The minimum optical phonon frequency of crystals that contain aluminium: looking for a match

Among 9 crystals that contain aluminium, we are looking for one whose minimum optical phonon frequency is 145.5 cm⁻¹, to within 7.0 cm⁻¹. Each candidate is calculated in turn with PET-OMAD-S in UPET 0.3.1.

Here are the values of volume per atom for the candidates, known from earlier calculations.

```
candidate      structure  volume per atom (Å³)
Al2AgPd          Heusler                  14.9
YAl2GaN4            C2/m                  10.1
AlIn2As3           I-4m2                  26.3
Al2Ru       antifluorite                  16.3
AlHgBiTe4            I-4                  33.9
AlGaIn4Sb6          P3m1                  32.6
AlIn4As5             R3m                  27.1
GaAlN2             I-42d                  10.9
Al2Ga2PN3             Pm                  12.9
```

For crystals that contain aluminium, earlier results point to an opposite trend: a larger volume per atom mostly means a lower minimum optical phonon frequency. That trend guides our choice.

We begin with AlGaIn4Sb6, which gives 23.3 cm⁻¹.

The result is below the target. We therefore move to a smaller volume per atom and try Al2Ru (16.3 Å³), which gives 277.0 cm⁻¹.

A straight line through the last two results puts the target at a volume per atom of about 24.7 Å³. Of the candidates left, AlIn2As3 comes nearest (26.3 Å³), and it gives 49.8 cm⁻¹.

So the search ends without a match. Going by the results so far and the rule that guided the search, the crystal we want should have a volume per atom between 16.3 Å³ and 26.3 Å³, but none of the untried candidates falls in that range. The closest result was that of AlIn2As3, at 49.8 cm⁻¹.